We want to find the biaxial strain in the (001) plane at which the effective hole mass of ZrHfO4 (Cmmm) comes to 2.130 mₑ, to within 0.010 mₑ, and use PBE calculations in VASP for this purpose. Runs exist for 0, +0.5, +1 and +1.5 % and for no other settings, so the question has to be answered on this grid.

The first run, at +0.5 %, gives 2.101 mₑ. We are below the target, and with only one run the way forward is not clear. At 0 % the value is 2.012 mₑ. Since the last step took us the wrong way, we go to the other side, to +1 %, and obtain 2.132 mₑ. Since this lies within the tolerance, no further runs are needed. In total the search took three runs. Between the runs, an interpolation places the exact value of 2.130 mₑ at about +0.968 %.